Screening films with (110) faces for a set value of ionisation energy

Goal: find which of 10 films with (110) faces has an ionisation energy of 4.454 eV, within 0.060 eV. Candidates are calculated one at a time with PBEsol in VASP. The table lists the mean nearest-neighbour distance of each candidate as obtained in earlier calculations.

| candidate | crystal structure | film | mean nearest-neighbour distance (Å) |
|---|---|---|---|
| AlN(110) | – | 11 Å, Al at the surface | 1.856 |
| TaNO(110) | C2/m | 7.4 Å | 1.897 |
| Pb4Se3S(110) | P4/mmm | 15.1 Å | 2.894 |
| BaWO4(110) | I4_1/amd | 11.3 Å | 1.931 |
| Zn2SeS(110) | – | 8 Å, S at the surface | 2.318 |
| Li3Ag2I5(110) | – | 10 Å, Ag at the surface | 2.875 |
| ZnS(110) | zinc blende | 17.0 Å | 2.294 |
| InAs(110) | zinc blende | 8.8 Å | 2.621 |
| Hg5Se2S3(110) | – | 10 Å, Se at the surface | 2.526 |
| TiSnS4(110) | Imma | 12.5 Å | 2.394 |

Earlier results show that for films with (110) faces the mean nearest-neighbour distance and the ionisation energy mostly move in opposite directions: a larger mean nearest-neighbour distance, a lower ionisation energy. The choice follows this rule.

Starting with TaNO(110), we obtain an ionisation energy of 6.507 eV.

This is too high, so next is a crystal with a larger mean nearest-neighbour distance: Pb4Se3S(110), with 2.894 Å. It gives 4.426 eV.

This crystal fits the target within tolerance, so the search stops here.